Task: find the biaxial strain in the (001) plane at which the band gap of CsCaF3 (cubic perovskite) reaches 6.692 eV, within 0.010 eV. Calculations with PBE in VASP 6.6.1 answer this. The available settings are 0, +1, +2 and +3 %, and nothing in between can be run.

A first calculation at 0 % returns 6.889 eV. Already at an end of the range, the first run gave a value that is too high. That leaves settings on one side only. Next is +2 %, which gives 6.692 eV. That is within the tolerance of the target, so the search ends.